At which share of Zn replaced by Fe does the lattice parameter c of MgZn5O6 (Cm) reach 7.7473 Å, within 0.0005 Å? We answer this with PBE calculations in the unnamed plane-wave code. Keep in mind that runs can be done at 0, 6.67, 10 and 20 % and nowhere in between.

The search begins at 10 %, which gives 7.7462 Å. The value is too low. With only one run we cannot yet tell which direction raises it, so a second run follows at 20 %: 7.6972 Å. That step went the wrong way, so we try 6.67 %, on the other side. It gives 7.7475 Å. This meets the target within the tolerance, and the search ends. An interpolation between the runs puts exactly 7.7473 Å at about 7.18 %.